Goal: a formation energy of −0.1985 eV/atom, within 0.0300 eV/atom. Candidates: 9 crystals of space group P2/m that contain sulfur. Method: MACE-MPA-0+D3(BJ) in MACE, one candidate per run. We already have the mean nearest-neighbour distance of each candidate from earlier calculations. They are listed below.

| candidate | mean nearest-neighbour distance (Å) |
|---|---|
| As4Te4SeS | 2.7775 |
| PtSnS4 | 2.4349 |
| Bi4Te3S3 | 2.8749 |
| Sb4Te4SeS | 2.9524 |
| TiPtSe2S2 | 2.4465 |
| W2SeS3 | 2.4257 |
| HfPtS4 | 2.4438 |
| ZrPtS4 | 2.4549 |
| TiPtS4 | 2.4062 |

Earlier results for crystals of space group P2/m that contain sulfur show that a larger mean nearest-neighbour distance mostly goes with a higher formation energy. We use this to choose.

The first candidate is ZrPtS4. Its formation energy comes out as −0.9211 eV/atom.

Below the target. The next candidate, Sb4Te4SeS, has a larger mean nearest-neighbour distance of 2.9524 Å. It gives −0.2147 eV/atom.

The result meets −0.1985 eV/atom. This is the crystal we sought, found after two runs.